Finding the pressure at which Ti2MnOs (Heusler) has a given density

Exercise: at which pressure does the density of Ti2MnOs (Heusler) reach 10.108 g/cm³, within 0.020 g/cm³? We answer this with calculations using SevenNet-0 in SevenNet. A calculation is possible at 0, 1.5, 3, 4.5 and 6 GPa, but at no other setting.

At 0 GPa, the first calculation gives 10.010 g/cm³.

The value so far is too low. We know that pressure raises the density. So the next setting is 1.5 GPa, on the side this points to. It gives 10.096 g/cm³.

This meets the target of 10.108 g/cm³ within the tolerance. The search took two runs.